Searching crystals of space group Imm2 for a chosen Young's modulus

Which of 10 crystals of space group Imm2 has a Young's modulus of 70 GPa, within 5 GPa? To find out, the Young's modulus is calculated with PET-OMAD-S in UPET, one candidate at a time. The table shows the volume per atom for every candidate, taken from earlier calculations.

```
candidate   volume per atom (Å³)
Ga3SbAsP                    23.6
Si7Ge3                      20.7
ZrHfSi2SeS                  17.1
AlIn2As3                    26.3
In3SbAsP                    29.2
Mg6SiGeSn                   22.6
ScNb3Re2                    17.7
TiRuMo2C2                   11.9
Al3SbAsP                    23.9
Al3GaInAs5                  23.9
```

Within crystals of space group Imm2, earlier results link a larger volume per atom to a lower Young's modulus in most cases. That link steers the choice.

First up is In3SbAsP, which gives 59 GPa.

The result lies below the target. We move to a crystal with a smaller volume per atom, AlIn2As3 (26.3 Å³), and get 70 GPa.

That is close enough to the target to end the search, after two runs, with this crystal.